## Finding a chosen maximum atomic spin moment among crystals that contain iron

Which of these 9 crystals that contain iron has a maximum atomic spin moment of 1.85 μB, within 0.07 μB? The maximum atomic spin moment is calculated with LDA in GPAW, one candidate at a time. All calculations start from structures that had already been relaxed with rev-vdW-DF2. For each candidate, the density of states near the Fermi level is known from earlier calculations:

```json
[
  {"candidate": "FeCl2 (R-3m)", "DOS within 0.2 eV of the Fermi level (states/eV per atom)": 0.826},
  {"candidate": "NbFeSe4 (P-6m2)", "DOS within 0.2 eV of the Fermi level (states/eV per atom)": 0.720},
  {"candidate": "FeWSeS3 (P3m1)", "DOS within 0.2 eV of the Fermi level (states/eV per atom)": 0.527},
  {"candidate": "InFeTeSe (P3m1)", "DOS within 0.2 eV of the Fermi level (states/eV per atom)": 0.796},
  {"candidate": "Fe2PCl (P4mm)", "DOS within 0.2 eV of the Fermi level (states/eV per atom)": 0.732},
  {"candidate": "Fe2AsI (P4mm)", "DOS within 0.2 eV of the Fermi level (states/eV per atom)": 0.621},
  {"candidate": "MnFeP2S6 (C2)", "DOS within 0.2 eV of the Fermi level (states/eV per atom)": 0.861},
  {"candidate": "FeI2 (P-3m1)", "DOS within 0.2 eV of the Fermi level (states/eV per atom)": 1.263},
  {"candidate": "FeCl2 (CdI2 type)", "DOS within 0.2 eV of the Fermi level (states/eV per atom)": 0.827}
]
```

In earlier results for crystals that contain iron, the ones with a higher density of states near the Fermi level mostly had a larger maximum atomic spin moment as well. This serves as a guide for the search.

First up is NbFeSe4, with a result of 1.52 μB.

That is below the target. Next comes InFeTeSe, with a higher density of states near the Fermi level of 0.796 states/eV per atom, and it gives 2.23 μB.

A linear estimate from the last two results points to a density of states near the Fermi level of about 0.755 states/eV per atom. Fe2PCl, at 0.732 states/eV per atom, is the nearest of those left, and its result is 2.01 μB.

After three runs, the search ends without a match. The results so far and the rule that guided the search point to a density of states near the Fermi level between 0.720 states/eV per atom and 0.732 states/eV per atom, but none of the untried candidates falls in that range. The closest result was that of Fe2PCl, at 2.01 μB.